## Biaxial strain in the (110) plane needed for a given density in TaAs (I4_1md)

The aim is to find the biaxial strain in the (110) plane at which TaAs (I4_1md) has a density of 12.5 g/cm³, within 0.1 g/cm³. Method: r2SCAN in VASP 6.6.1. The available settings are -3, -1.5, 0, +1.5 and +3 %, and no others can be run.

The search starts at -3 %, with a result of 12.8 g/cm³. The current value is too high. It is known that stretching a crystal usually lowers its density. This points to -1.5 %, and the run there gives 12.5 g/cm³. The result lies within the tolerance, so no further run is needed.